Calculations with PBEsol in Quantum ESPRESSO are used to determine the pressure at which SrCaRu2O6 (I-42m) attains a density of 6.470 g/cm³, to within 0.020 g/cm³. The search is confined to the settings 0, 4, 8 and 12 GPa, since these are the only ones at which a run can be made.

We begin at 8 GPa, where the calculation gives 6.361 g/cm³. It is known that pressure raises the density. With the current value too low, this fixes the side on which the search must continue, and the run with 12 GPa returned 6.474 g/cm³. This lies within the tolerance, and the search ends here.